## Which thickness of a film with (11-20) faces gives NaBiS2 (R-3m) the required electron affinity

The task is to find the thickness of a film with (11-20) faces at which the electron affinity of NaBiS2 (R-3m) reaches 2.658 eV, within 0.040 eV. HSE06 calculations in VASP provide the answer. These calculations use structures previously relaxed with PBEsol. The setup permits calculations at 4, 8, 12 and 16.1 Å and at no other settings.

Starting at 16.1 Å, the result is 3.055 eV.

The search opens at the extreme end of the range, and the result there is too high. That leaves settings on one side only. We run 8 Å next and obtain 2.672 eV.

The result lies within the tolerance, which ends the search after two runs.